Finding the strain along [001] under uniaxial stress that gives Hf2TiN3 (C2/m) a chosen volume per atom

We want to know at which strain along [001] under uniaxial stress the volume per atom of Hf2TiN3 (C2/m) reaches 10.859 Å³, within 0.009 Å³. We answer this with PET-OMAD-S calculations in UPET 0.3.1. Runs are available at 0, +1.2, +2.4 and +3.6 % and at no other settings.

The first run, at 0 %, gives 10.740 Å³. The value obtained so far is too low. Since stretching a crystal usually gives it more volume, the next run uses +2.4 %, which gives 10.864 Å³. With this result inside the tolerance, we stop after two runs.